### Setting the band gap of Ga2O3 (C2/m) by adjustment of biaxial strain in the (001) plane

For Ga2O3 (C2/m), the biaxial strain in the (001) plane is varied until the calculated band gap equals 1.96 eV within 0.03 eV. All runs use PBE in SIESTA. Only the following settings can be evaluated: -2.4, -1.2, 0, +1.2 and +2.4 %.

The search begins at 0 %, which gives 1.76 eV. The result lies below the target. To establish the direction, a second run is carried out at -1.2 %, which yields 1.87 eV. Drawing a straight line through the two most recent results gives an estimate of about -2.2 %. At -2.4 %, the nearest setting available, the value is 1.97 eV. This is within the tolerance of the target, and the search ends.